At which pressure does the lattice parameter c of Si11Sn (C222) come to 20.74 Å, within 0.03 Å? This is determined from PET-OMat-S calculations carried out in UPET 0.3.1. Only the settings 0, 3, 6 and 12 GPa are accessible to the calculations.

The search begins at 0 GPa, where the value is 20.95 Å.

The current value is too high. It is known that pressure usually shortens the lattice parameters. The search therefore moves to 3 GPa, which yields 20.74 Å.

The result is within the tolerance, so the search is complete after two runs.